We want the strain along [110] under uniaxial stress at which BaIF (P4/nmm) has a static permittivity of 9.5, within 0.1. To find it, runs are made with PBE in the unnamed code. The choice of settings is limited to -2.25, -1.5, -0.75 and 0 %, and no further values can be calculated.

Starting at 0 %, we obtain 10.4.

With the first setting already at the limit of the range and its result too high, every remaining candidate lies on one side. Next in line is −0.75 %, with a result of 10.0.

From the last two runs, a linear estimate places the target near −1.69 %. The run at −1.5 %, the nearest available, yields 9.5.

This is within the tolerance of the target, and the search is complete.